## Finding the biaxial strain in the (0001) plane at which Si4GeSn3 (P3m1) reaches a target density

The density of Si4GeSn3 (P3m1) depends on the biaxial strain in the (0001) plane. Runs with N12 in VASP 6.6.1 are used to find where it comes to 4.43 g/cm³, within 0.01 g/cm³. Runs can only be done at -1.6, -0.8, 0, +0.8 and +1.6 %. Nothing in between is available.

At -0.8 %, the first calculation yields 4.54 g/cm³. We know that stretching a crystal usually lowers its density. With the value so far too high, the next setting to try is 0 %. It gives 4.48 g/cm³. Joining the last two results by a straight line gives about +0.67 % for the target. At +0.8 %, the nearest setting, the result is 4.43 g/cm³. This meets the tolerance, which ends the search after three runs.